Among 9 crystals of four elements, the task is to find one with a band gap of 2.515 eV, within 0.100 eV. Candidates were run with LDA in VASP 6.6.1, one by one. The geometries used here come from an earlier relaxation with PBE, not with the method that produced the tabulated values. The table below gives the mean atomic mass of each candidate, which is known beforehand.

```
candidate    structure  mean atomic mass (u)
Sr2ZrSnO6       P4/mbm                  48.1
ScNbPb2O6         Pmm2                  64.8
Al2Ga2InAs5         Cm                  68.3
RbNaNbSe2         P3m1                  71.9
Sr4Zr3TiO12      Im-3m                  43.2
Al3GaIn2N6        P3m1                  38.7
TiTa2CN2            Pm                  75.0
Ga2FeNi5N2      I4/mmm                  51.7
NbCr2WN2          P4mm                  68.1
```

The choice is guided by earlier results for crystals of four elements. In these, crystals with a higher mean atomic mass mostly have a smaller band gap. The search begins with Ga2FeNi5N2, which gives 0.000 eV. Below the target, so the search turns to a lower mean atomic mass. For Sr4Zr3TiO12, with a mean atomic mass of 43.2 u, the result is 2.585 eV. That settles it. This crystal is the one looked for, after two runs in total.